The biaxial strain in the (100) plane at which the density of CrInO3 (Pna2_1) equals 6.295 g/cm³ within 0.009 g/cm³ is sought. Calculations are carried out with MACE-MPA-0 in MACE 0.3.16. Runs are possible at the following settings only: 0, +0.8, +1.6 and +2.4 %.

Starting at 0 %, the first result is 6.417 g/cm³. The next setting is +1.6 %, since the value so far is too high and stretching a crystal usually lowers its density. The run with +1.6 % returns 6.293 g/cm³. This is within the tolerance around the target of 6.295 g/cm³, and the search is ended after two runs. If the results are interpolated, a value of exactly 6.295 g/cm³ corresponds to a setting of about +1.574 %.